# The biaxial strain in the (100) plane that gives GaNi5P (P4/mmm) a chosen in-plane stress

The task is to find a biaxial strain in the (100) plane for GaNi5P (P4/mmm). At that biaxial strain in the (100) plane, the in-plane stress should be 2.4 GPa, within 0.5 GPa. Calculations with HSE12 in the unnamed plane-wave code answer this. The settings at which a calculation may be performed are restricted to -1.6, -0.8, +0.8 and +1.6 %.

The first result is −5.4 GPa. It comes from the run at −1.6 %.

So far the result was too low. It is known that more stretching needs more tensile stress. That pointed to +0.8 % as the next setting. The run gave 2.3 GPa.

The target is 2.4 GPa, and this is within the tolerance. We stop here.